I wanted to find the thickness of a film with (10-10) faces at which the electron affinity of ZnS (wurtzite) reaches 3.41 eV, within 0.01 eV, using PBE calculations in Quantum ESPRESSO 7.5. I took the structures from an earlier relaxation at the LDA level. My runs are restricted to a fixed set of settings, namely 6.5, 9.7, 13 and 16.2 Å.

I started at 6.5 Å and obtained 3.32 eV. I started at the end of the available range and got a value that was too low. That leaves only the settings on one side, and I continued with 13 Å, which gave 3.41 eV. The result lies within the tolerance of the target, so no further runs are needed.